The question here is at which share of N replaced by C the lattice parameter a of ZrHf3N4 (Pmmm) reaches 3.227 Å, within 0.001 Å. We answer it with MACE-MPA-0 calculations in MACE 0.3.16. The available settings are 0, 6.25, 12.5 and 25 %, and no others can be run.

At 6.25 %, the first calculation gives 3.221 Å. The value is too low, but one run does not show the direction. We try 12.5 % next and get 3.226 Å. This is close enough to the target of 3.227 Å, which ends the search after two runs.